The task is to find the share of Si replaced by Sn at which Si (P6_3/mmc) has a volume per atom of 37.5 Å³, within 0.8 Å³, using PBE in CP2K. The choice is limited to 0, 25, 50, 75 and 100 %, since runs are possible only there.

The first result, at 75 %, is 32.5 Å³. Too low, but a single run gives no direction. A second run at 100 % gives 37.1 Å³. This meets the target of 37.5 Å³ within the tolerance after two runs.